The question here is which of the 10 crystals of space group P4/mmm comes to a band gap of 2.28 eV, to within 0.10 eV. Calculations are done one candidate at a time, with r2SCAN in Quantum ESPRESSO. Structures were taken as relaxed with PBEsol prior to the calculations reported here.

The table below gives the known mean atomic mass for every candidate.

```
candidate	mean atomic mass (u)
CaZnO2	34.4
AgMo3	98.9
SrCdF4	46.0
Ba2TiNbO6	51.1
Ti2TaRu3	96.6
BaSrO2	64.2
Y2PBr3	74.7
NiW	121.3
ScTa2AgO7	57.0
Rb2Zr2O5	48.2
```

Earlier work on crystals of space group P4/mmm suggests that their mean atomic masses and band gaps mostly move in opposite directions, a higher mean atomic mass going with a smaller band gap. That guided the selection here.

AgMo3 is calculated first and gives 0.00 eV. Too low. Moving to a lower mean atomic mass, the search takes ScTa2AgO7, at 57.0 u, which returns 1.76 eV. On a linear estimate the target corresponds to a mean atomic mass of about 44.6 u. Among those left, SrCdF4 lies closest with 46.0 u. Its result is 4.73 eV. Draw a straight line through the last two results. It reaches the target near a mean atomic mass of 55.1 u. The closest remaining candidate is Ba2TiNbO6 (51.1 u), and it gives 0.00 eV. The value is below the target, so Rb2Zr2O5 is chosen for its lower mean atomic mass of 48.2 u. Its result is 2.26 eV. That matches 2.28 eV closely enough, so the search stops after five runs.